## HfO2 (P4_2/nmc): biaxial strain in the (100) plane required for a target volume per atom

The aim is the biaxial strain in the (100) plane that brings the volume per atom of HfO2 (P4_2/nmc) to 11.335 Å³, within 0.030 Å³. Calculations with PET-MAD-S 1.6+D3(BJ) in UPET answer this. The accessible settings are limited to -2.4, -1.2, 0, +1.2 and +2.4 %.

At 0 %, the first run yields 11.015 Å³. Because stretching a crystal usually gives it more volume, a value that is too low calls for +2.4 %. This gives 11.350 Å³.

This meets the target within tolerance, which ends the search. Exactly 11.335 Å³ corresponds, by interpolation between runs, to about +2.29 %.